Target maximum zone-centre vibration frequency of WO3 (P4/ncc): search over biaxial strain in the (001) plane

For WO3 (P4/ncc), the biaxial strain in the (001) plane is to be found at which the maximum zone-centre vibration frequency equals 1061.8 cm⁻¹ to within 0.5 cm⁻¹. The question is answered by calculations with PBEsol, using the unnamed code. No settings other than -2, -1, 0, +1 and +2 % were considered in the calculations.

The first run, at 0 %, gives 1058.7 cm⁻¹. The value is too low. Since one run does not show which way to go, a second run is made at +1 %. It gives 1057.2 cm⁻¹. A straight line through the last two runs reaches the target at about −2.1 %. The nearest available setting is −2 %, which gives 1061.7 cm⁻¹. The target 1061.8 cm⁻¹ is thereby reached within the tolerance, and no further runs were made.